The target is a volume per atom of 15.159 Å³ for ZrTiSi4 (F222), with a tolerance of 0.040 Å³. The setting varied is the biaxial strain in the (010) plane. Each run uses r2SCAN in VASP. Calculations could be carried out at -1.6, -0.8, 0, +0.8 and +1.6 % and at no other settings.

The first run, at -1.6 %, gives 14.937 Å³. The value obtained so far is too low. Since stretching a crystal usually gives it more volume, the search moves to 0 %. This run gives 15.362 Å³. A linear estimate from the last two points puts the target near -0.76 %. We run at -0.8 %, the closest setting available. The result is 15.149 Å³. The tolerance is met, and the search stops after three runs.

Each run mentioned so far appears in the table below. Rows follow the order in which the runs were made.

| strain (%) | volume per atom (Å³) |
|---|---|
| -1.6 | 14.937 |
| 0 | 15.362 |
| -0.8 | 15.149 |